The aim is to find, among 10 crystals of space group Ima2, one with a mean nearest-neighbour distance of 2.414 Å to within 0.005 Å. Each candidate is calculated in turn with GFN1-xTB in tblite. The mean atomic masses of the candidates, known in advance, are:

| candidate | mean atomic mass (u) |
|---|---|
| AlInP2 | 50.9 |
| In2AsP | 83.9 |
| GaAlP2 | 39.7 |
| Al2AsP | 40.0 |
| GaAlAs2 | 61.6 |
| AlGa2InAsP3 | 56.1 |
| SiGe5Sn2 | 78.6 |
| B2PN | 16.7 |
| Al3GaSbAs3 | 62.1 |
| Al2GaInAsP3 | 50.8 |

Candidates are chosen using a trend seen in earlier results for crystals of space group Ima2. Those with a higher mean atomic mass mostly show a larger mean nearest-neighbour distance.

The first result, for In2AsP, is 2.591 Å. Since the value is above the target, we turn to GaAlAs2, with a lower mean atomic mass of 61.6 u. It returns 2.438 Å. A straight line through the last two results puts the target at a mean atomic mass of about 58.1 u. Of the remaining candidates, AlGa2InAsP3 comes nearest (56.1 u), and it gives 2.417 Å. With this, the crystal that was looked for is found.